This protocol describes a search for the biaxial strain in the (0001) plane at which the birefringence of CdH2O2 (P-3m1) equals -0.174 within 0.002. All runs use PBE+D3(BJ) in VASP. In this protocol, the allowed settings are fixed to -2.4, -1.6, -0.8 and 0 %. Intermediate settings cannot be run.

Run 1 is made at -0.8 %. Result: -0.196. The result lies below the target. Since one run gives no direction, we probe at 0 % and get -0.206. From a linear estimate through the two most recent runs, the target should lie at about -2.56 %. The next run is at -2.4 %, the nearest available setting, and gives -0.174. Since this value is within the tolerance, we stop here, after three runs.